We look among 14 crystals that contain lithium for one whose minimum direct gap is 5.20 eV, to within 0.20 eV. Each candidate is calculated separately with TPSS in VASP. All structures were first relaxed with PBEsol. The calculations here then started from them. For each candidate we already have the mean atomic mass:

| candidate | structure | mean atomic mass (u) |
|---|---|---|
| LiTaO3 | R3c | 47.2 |
| BaLi2MgP2O8 | P-3m1 | 26.1 |
| KLiBi2O6 | R32 | 56.0 |
| Li6BiAsO8 | P2 | 28.3 |
| Li3PO4 | Pmn2_1 | 14.5 |
| Li2TaNbO6 | R3 | 38.4 |
| LiClO3 | P2_1/m | 18.1 |
| Li3SbO4 | Pmn2_1 | 25.8 |
| Sr2Li2TeC | Pmn2_1 | 54.8 |
| Li6SbAsO8 | P2 | 22.9 |
| LiCl | rock salt | 21.2 |
| NaLiTa2O6 | Cmmm | 48.8 |
| RbLiTa2O6 | P4/mmm | 55.0 |
| LiSbSe2 | P3m1 | 71.7 |

In earlier results for crystals that contain lithium, mean atomic mass and minimum direct gap mostly move in opposite directions: a higher mean atomic mass, a smaller minimum direct gap. That tells us where to look.

1. The first run, for KLiBi2O6, gives 0.31 eV.
2. Below target. Next is Li3PO4, with a lower mean atomic mass of 14.5 u. Result: 6.43 eV.
3. The last two results, on a straight line, point to a mean atomic mass of about 22.8 u. Li6SbAsO8 is closest with 22.9 u and gives 3.46 eV.
4. On a straight line through the last two points, the target needs a mean atomic mass of roughly 18.0 u. Nearest among those left: LiClO3, at 18.1 u. It gives 5.34 eV.

So this is the crystal we were looking for.